Finding the strain along [100] under uniaxial stress that gives ReMoO6 (P4/mmm) a chosen volume per atom

The target is a volume per atom of 14.19 Å³ for ReMoO6 (P4/mmm), within 0.02 Å³. The setting to vary is the strain along [100] under uniaxial stress. Each run uses MACE-MPA-0 in MACE. The search is limited to the settings -2, -1, 0, +1 and +2 %.

The first run is at 0 %. It gives 13.95 Å³. The value so far is too low. We know that stretching a crystal usually gives it more volume. The next setting is therefore +2 %. It gives 14.20 Å³. This is within the tolerance. The search ends. Interpolated between runs, the exact target of 14.19 Å³ lies near +1.92 %.